To answer at which strain along [110] under uniaxial stress the transverse strain of Ga4AsP3 (P-43m) reaches -0.286 % within 0.050 %, runs with PBE in VASP are carried out. Only the settings -2.4, -1.2, +1.2 and +2.4 % were available for the runs.

The first run, at +2.4 %, gives -0.512 %.
It is known that a crystal that is stretched in one direction usually shrinks across it. With the present value too low, the next run therefore uses -1.2 %, which yields 0.256 %.
Linear estimation from the last two runs gives about +1.3 %. Of the available settings, +1.2 % lies nearest, and it yields -0.259 %.
This is within the tolerance, so the search ends here.